Goal for HfN (rock salt): find the share of Hf replaced by Zr that gives a density of 13.6 g/cm³, to within 0.3 g/cm³. Runs are done in Quantum ESPRESSO 7.5 at the PBE level. Calculations are limited to 0, 33.3, 66.7 and 100 %.

Run 1, at 33.3 %, yields 11.4 g/cm³. The value is below the target. To learn the direction, 100 % is tried next and gives 7.2 g/cm³.

That step made things worse, so the search turns round to 0 %. Result: 13.6 g/cm³. This meets the target of 13.6 g/cm³. Search ends.